### Target volume per atom of ZrHf2NbO8 (P-4m2) and the corresponding biaxial strain in the (001) plane

Calculations with PBEsol in VASP were used to find the biaxial strain in the (001) plane at which ZrHf2NbO8 (P-4m2) attains a volume per atom of 10.66 Å³, within 0.04 Å³. Runs are restricted to the settings -1.2, 0, +1.2 and +2.4 %.

At −1.2 %, the first calculation yielded 10.55 Å³. The result up to this point was too low. This, together with the fact that stretching a crystal usually gives it more volume, led to +1.2 % being calculated next, and 10.94 Å³ was obtained. A linear estimate from the last two runs places the target near −0.5 %. The run was made at 0 %, the closest setting available, and gave 10.74 Å³. The search was concluded without success. Neighbouring settings −1.2 % and 0 % give results on either side of 10.66 Å³, but outside the tolerance. A linear estimate puts the target at roughly −0.5 %, while the best available result is 10.74 Å³, for 0 %.